This section shows how to search a set of 12 crystals of four elements for a maximum zone-centre phonon frequency without LO shift of 335.5 cm⁻¹, within 20.0 cm⁻¹. The maximum zone-centre phonon frequency without LO shift of each candidate is calculated in turn with PBE in the unnamed code.

For each candidate, the bulk modulus is known from earlier calculations and is shown below.

```
candidate    structure  bulk modulus (GPa)
Li2TaAsO6           R3               149.9
YScTa2O8            C2               154.2
Ti3Co2NiSi3       Amm2               181.8
KSn2BiO6          C2/m                79.2
YSc2AlN4           R3m               192.1
GaCd2CuS4        I-42m                62.1
La2Al3BiO9       P-3m1               190.1
Sc4AlInN6         C2/m               195.8
GaIn2As2P         P3m1                54.6
Mg4SiSn3As8       P3m1                44.4
SrHgPCl           Pmm2                22.1
Y2ScAlN4        I4/mmm               173.0
```

Among crystals of four elements, a higher bulk modulus has mostly gone together with a higher maximum zone-centre phonon frequency without LO shift in earlier results. This helps us decide which candidate to try next.

Our starting candidate is Mg4SiSn3As8, whose maximum zone-centre phonon frequency without LO shift is found to be 402.6 cm⁻¹.

The result exceeds the target. Following the rule of thumb, we move to a lower bulk modulus and calculate SrHgPCl, whose bulk modulus is 22.1 GPa. The result is 339.8 cm⁻¹.

This crystal therefore meets the target of 335.5 cm⁻¹, and the search is complete. It took two runs.